At what strain along [110] under uniaxial stress does Ba2Hf2SO5 (I4/mmm) reach a band gap of 2.27 eV, to within 0.01 eV? Calculations with PBE in Quantum ESPRESSO can settle this. Only the following settings are available for the runs: -2.25, -1.5, -0.75 and 0 %.

The first run, at 0 %, gives 2.30 eV. Too high on the first try, and that try was already at one end of the range. So the remaining candidates all lie on one side, and the next run uses −1.5 %, giving 2.23 eV.

Drawing a straight line through the last two points puts the target near −0.64 %. The closest setting I can use is −0.75 %, and it gives 2.27 eV. That meets the target within the tolerance, and the search ends here.